### A search for a given formation energy among crystals that contain tantalum

Using the unnamed code with PBEsol, candidates from 9 crystals that contain tantalum are calculated one by one until the formation energy matches -0.78 eV/atom within 0.03 eV/atom.

The mean atomic mass of each candidate is already known and is listed below:

```
candidate,structure,mean atomic mass (u)
HfTa3Si2,Fmm2,129.6
TaAl3,I4/mmm,65.5
LuTaO4,Cmc2_1,70.0
Ti2TaSi2,P4/mbm,66.6
TaAlW,P-6m2,130.6
Ta3Nb3Fe7,R3m,93.3
Ta3W,P4/mmm,181.7
TaInSe4,Cmmm,101.9
Ta2AlRu,I4/mmm,122.5
```

The choice is guided by earlier results for crystals that contain tantalum, where a higher formation energy is mostly found together with a higher mean atomic mass. The search begins with TaAlW, whose formation energy is 0.22 eV/atom. Too high. A lower mean atomic mass is needed, so Ta3Nb3Fe7 (93.3 u) is next, giving -0.21 eV/atom. With the value above the target, LuTaO4 is chosen for its lower mean atomic mass of 70.0 u. It yields -3.19 eV/atom. No untried candidate has a mean atomic mass between 70.0 u and 93.3 u, which is where the results so far and the search rule place the wanted crystal. With that, the search is over after three runs. The nearest value came from Ta3Nb3Fe7: -0.21 eV/atom.